Using UPET 0.3.1 with PET-OMAD-S+D3(BJ), we calculate the elastic constant C12 of 10 crystals that contain gallium one at a time, until one reaches 68.0 GPa within 5.0 GPa.

From earlier calculations, the formation energy of each candidate is already known. The values are listed below.

| candidate | formation energy (eV/atom) |
|---|---|
| AlGa3P4 (P-43m) | -0.408 |
| GaAg2BSe4 (I-4) | -0.186 |
| AlGa2N3 (P3m1) | -0.969 |
| AlGaIn4P6 (P3m1) | -0.220 |
| AlGa3B4P4N4 (P-6m2) | -0.171 |
| GaAlN2 (R-3m) | -0.887 |
| AlGa2As2P (P3m1) | -0.327 |
| Al2GaIn2N5 (R3m) | -0.685 |
| Ga4InSb5 (I-4m2) | -0.045 |
| AlGa4Sb5 (R3m) | -0.059 |

Among crystals that contain gallium, a higher formation energy has mostly gone together with a lower elastic constant C12 in earlier results. This helps us decide which candidate to try next.

We begin with AlGa2As2P, which gives 49.7 GPa. The result is below the target. We therefore choose a candidate with a lower formation energy, namely AlGa3P4 at -0.408 eV/atom, and obtain 65.3 GPa. That matches the target of 68.0 GPa, so this is the crystal we wanted, and the search is complete after two runs.